Using GPAW 26.7.0 with PBEsol, we search for the pressure that gives MnFe6Co (Pmm2) a lattice parameter a of 3.850 Å, accepting any result within 0.003 Å of this value. The setup permits computations at 0, 4, 8, 12 and 16 GPa, and no further settings are included in the series.

The search opens with a run at 0 GPa, which gives 3.863 Å. As the current result is too high and pressure usually shortens the lattice parameters, the search continues on the side this indicates, with 8 GPa. That run gives 3.834 Å. Fitting a straight line to the last two results suggests a setting of about 3.6 GPa. The run at 4 GPa, which is closest to this estimate, gives 3.849 Å. That is close enough to the target, so the search stops at this point, having taken three runs.